Tuning the volume per atom of LaTe (rock salt) through the share of Te replaced by S

For LaTe (rock salt), the share of Te replaced by S is varied until the volume per atom reaches 31.20 Å³ within 0.40 Å³, with each run calculated by r2SCAN in the unnamed plane-wave code. At settings other than 0, 33.3, 66.7 and 100 %, no runs could be done.

The search begins at 66.7 %, and the result there is 28.61 Å³.

The value is too low. Since a single run does not show the direction, a second run follows at 100 %, giving 25.52 Å³.

A straight line through the last two runs reaches the target at about 39 %. The nearest available setting is 33.3 %, which gives 31.48 Å³.

The result lies close enough to 31.20 Å³ to count as a match, and the search stopped here.